## Finding the strain along [110] under uniaxial stress that gives Cs4SnS4 (P-43m) a specified volume per atom

The task is to find the strain along [110] under uniaxial stress at which the volume per atom of Cs4SnS4 (P-43m) reaches 38.50 Å³, within 0.02 Å³. This is answered by calculations with PET-MAD-S 1.6 in UPET. Only the settings -0.75, 0, +0.75 and +1.5 % are available for the runs.

At 0 %, the first calculation yields 38.37 Å³. The result so far is too low, and since stretching a crystal usually gives it more volume, the setting +0.75 % is the appropriate next step. It gives 38.50 Å³. This is within the tolerance, and the search ends here.